**The minimum direct gap of VTlO3 (Pbcm) as a function of thickness of a film with (010) faces**

We want to find the thickness of a film with (010) faces at which the minimum direct gap of VTlO3 (Pbcm) comes to 2.72 eV, to within 0.02 eV, and use AM05 calculations in SIESTA 5.4.2 for this purpose. Before these calculations, the structures were relaxed with a different method, PBEsol. Runs exist for 5.5, 11, 16.4 and 21.9 Å and for no other settings, so the question has to be answered on this grid.

A first calculation at 21.9 Å yields 2.67 eV. Since the first run, made at the end of the range, gave a value that was too low, every setting that could raise it lies on the same side. We take 11 Å next and find 2.73 eV. This result is close enough to the target of 2.72 eV, and the search stops after two runs.